Search over strain along [0001] under uniaxial stress for the wanted volume per atom of Ga4InAs2P3 (R3m)

We want the strain along [0001] under uniaxial stress at which the volume per atom of Ga4InAs2P3 (R3m) comes to 23.37 Å³, give or take 0.02 Å³, and we are finding it with PBE in VASP 6.6.1. For now, the set of settings we can run is limited to 0, +1, +2 and +3 %.

The first run, at +3 %, gives 23.52 Å³.
So far the result is too high. Since stretching a crystal usually gives it more volume, we moved to +2 % next, and that gave 23.37 Å³.
With that inside the tolerance, we can stop. The search used two runs altogether.